To identify which of 12 crystals that contain potassium has an elastic constant C12 of 12 GPa, within 3 GPa, candidates are calculated singly with PET-MAD-S 1.6 in UPET. Values of mean nearest-neighbour distance for all candidates are available from previous calculations:

| candidate | mean nearest-neighbour distance (Å) |
|---|---|
| K2Mg2SbP (P4mm) | 2.99 |
| K2ZrWO6 (P4/mmm) | 2.13 |
| KGaF4 (I-4m2) | 1.94 |
| KIn2TlC2 (P-6m2) | 2.57 |
| KLuF4 (R-3m) | 2.26 |
| KGaHg2 (F-43m) | 3.24 |
| KWN2F (P4/mmm) | 2.16 |
| K2Sn2CS (P3m1) | 2.67 |
| KTaSe3 (cubic perovskite) | 2.75 |
| K2MgI4 (I4/mmm) | 3.07 |
| K2AuAsCl6 (Fm-3m) | 2.73 |
| K6CdCl8 (Fm-3m) | 2.91 |

The choice of candidates follows a trend seen in earlier results for crystals that contain potassium, where a larger mean nearest-neighbour distance mostly goes with a lower elastic constant C12.

First, KLuF4 is calculated. Its elastic constant C12 is 54 GPa. With the result too high, the search turns to a larger mean nearest-neighbour distance. K6CdCl8, with 2.91 Å, gives 7 GPa. From a straight line through the last two results, the target corresponds to a mean nearest-neighbour distance of about 2.84 Å. The nearest candidate left is KTaSe3, with 2.75 Å. It gives 35 GPa. The search ends without a match. From the results so far and the rule that guided the search, the wanted crystal should have a mean nearest-neighbour distance between 2.75 Å and 2.91 Å, but none of the untried candidates lies in that interval. The closest result was that of K6CdCl8, at 7 GPa.